Matching a required mean nearest-neighbour distance within a set of crystals of space group Pmmm

The question is which of 9 crystals of space group Pmmm has a mean nearest-neighbour distance of 2.013 Å, within 0.030 Å. The mean nearest-neighbour distance is calculated for one candidate at a time with PBE in CP2K.

The following table lists the mean atomic mass of the candidates, which is known beforehand.

| candidate | mean atomic mass (u) |
|---|---|
| Ti3VSi4 | 38.4 |
| Ta3WO8 | 71.2 |
| HfTi2TaSi4 | 70.9 |
| HfTi2NbSi4 | 59.9 |
| PdPtTe2 | 139.2 |
| CsKPdBr4 | 85.4 |
| TiSi2SnO8 | 29.2 |
| Sc2ZrAs2Se2 | 69.8 |
| HfTi2VSi4 | 54.7 |

Earlier results for crystals of space group Pmmm indicate that those with a higher mean atomic mass mostly have a larger mean nearest-neighbour distance, and the choice was guided by this.

For PdPtTe2, taken as the first candidate, 2.653 Å is obtained. The value is too high. A candidate with a lower mean atomic mass, Ta3WO8 at 71.2 u, was calculated next and yields 2.008 Å. The search therefore stops here, since this is the crystal that was sought.